We searched 14 crystals of space group C2/m for one with a band gap of 4.6 eV, within 0.1 eV, computing the band gap of each candidate in turn with PBE+D3(BJ) in GPAW. We took structures that had already been relaxed with PBEsol. The candidates and their known mean atomic mass are as follows.

| candidate | mean atomic mass (u) |
|---|---|
| Zn3Sb2S2Cl8 | 52.5 |
| Na6ZnSn2 | 49.0 |
| AgSbO2 | 65.4 |
| Zn3Bi2S2Cl8 | 64.1 |
| SrCa3O4 | 34.0 |
| Na2ZnSnO4 | 36.8 |
| Ga2AsP | 61.3 |
| Si6GeSnO16 | 25.7 |
| Ca3PbO4 | 48.9 |
| PbP6 | 56.1 |
| Si3SnO8 | 27.6 |
| Bi3Se4Br | 127.8 |
| MgSiO3 | 20.1 |
| Zn3As2S2Cl8 | 46.2 |

Earlier results for crystals of space group C2/m show that those with a higher mean atomic mass mostly have a smaller band gap, which guides the choice among these candidates.

1. Starting with PbP6, we obtain 0.0 eV.
2. The result is under the target, so the next choice was MgSiO3, with its lower mean atomic mass of 20.1 u. It gives 4.7 eV.

The target, 4.6 eV, is thus matched within the tolerance, and the search ends with this crystal after two runs.